The question here is at which biaxial strain in its plane the minimum optical phonon frequency of CdH2O2 (single layer) reaches 221 cm⁻¹, within 1 cm⁻¹. We answer it with r2SCAN calculations in VASP. The available settings are limited to -2, -1, 0, +1 and +2 %.

The first run, at 0 %, gives 227 cm⁻¹.

That is too high, and a single run doesn't tell us which way to go, so a second run is made at +2 %. It gives 220 cm⁻¹.

This is close enough to the target, and no further runs are needed.

Between the runs, the value would pass exactly 221 cm⁻¹ at about +1.71 %, judging by interpolation.